**Candidates for a target electron affinity among films with (010) faces**

Question: which of 8 films with (010) faces has an electron affinity of 4.09 eV, within 0.04 eV? The electron affinity is calculated with MS2 in GPAW, one candidate at a time. All structures had been relaxed with PBEsol before these calculations. The band gap of each candidate, known from earlier calculations, is listed below.

```
candidate,crystal structure,film,band gap (eV)
GaAlAs2(010),Cm,6.0 Å,0.4
GaIn3As2P2(010),Cm,6.2 Å,0.5
Ge3SnTe4(010),Cm,10.6 Å,0.4
AlGaAsP(010),Pmc2_1,20.4 Å,1.3
Ga3InP4(010),Cm,9.8 Å,1.2
CsRbSiI5Br(010),Imm2,11.9 Å,0.8
ZnGeN2(010),Pna2_1,9.6 Å,1.8
RbBSe3(010),P2_1/c,6.1 Å,2.4
```

For films with (010) faces, earlier results indicate that the electron affinity is mostly smaller when the band gap is larger. This is used to select candidates.

Starting with GaIn3As2P2(010) gives 4.70 eV.

Since the result exceeds the target, the search turns to CsRbSiI5Br(010), whose band gap is larger, at 0.8 eV. Its result is 4.97 eV.

The rule fails for CsRbSiI5Br(010), whose result is further from the target. The band gap is not all that counts. Since the result exceeds the target, the search turns to AlGaAsP(010), whose band gap is larger, at 1.3 eV. Its result is 4.09 eV.

This crystal satisfies the tolerance for the target value 4.09 eV, which ends the search after three runs.